### Pressure needed for a given lattice parameter a in KHf2InO6 (P4/mmm)

At what pressure is the lattice parameter a of KHf2InO6 (P4/mmm) equal to 4.0443 Å, within 0.0030 Å? PET-MAD-S 1.6 calculations in UPET give the answer. The search is limited to 0, 2.5, 5 and 7.5 GPa, as runs at other settings are not possible.

Starting at 0 GPa gives 4.0862 Å. The value so far is too high. Since pressure usually shortens the lattice parameters, the next setting is 2.5 GPa. It gives 4.0640 Å. By a straight line through the last two points, the target lies at about 4.7 GPa. 5 GPa is the nearest setting and gives 4.0430 Å. Close enough to the target. Search finished after three runs.